Finding the biaxial strain in the (100) plane at which Al2Ni (C2/m) reaches a target density

The task is to tune the biaxial strain in the (100) plane for Al2Ni (C2/m) until its density is 4.765 g/cm³, give or take 0.009 g/cm³. Each run is an EAM calculation in LAMMPS. Only -1.5, -0.75, 0, +0.75 and +1.5 % can be used as settings.

First run: 0 %. Result: 4.673 g/cm³. The value so far is too low. Since stretching a crystal usually lowers its density, the next setting is −0.75 %. It gives 4.720 g/cm³.

The last two runs define a straight line. It meets the target at roughly −1.47 %. At −1.5 %, the nearest setting, we get 4.767 g/cm³. That is close enough to 4.765 g/cm³. We stop here.